We want to find the strain along [001] under uniaxial stress at which Ba2TiSnO6 (P4/mmm) has a mean nearest-neighbour distance of 2.183 Å, give or take 0.001 Å. To get there we run rigid-ion Morse calculations in LAMMPS. The settings we can run are 0, +0.75, +1.5 and +2.25 %, and those are the only ones available to us.

At 0 %, our first calculation comes out at 2.173 Å. The value so far is too low. We know that stretching a crystal usually moves its atoms apart, so the next setting should be on the side this points to. That is +0.75 %, and it gives 2.176 Å. Putting a straight line through the last two results puts the target at roughly +2.50 %. The closest setting is +2.25 %, and there we get 2.183 Å. That is within the tolerance of the target, so the search ends here.

Every run mentioned so far appears in the table below, earliest first.

```
strain (%),mean nearest-neighbour distance (Å)
0,2.173
0.75,2.176
2.25,2.183
```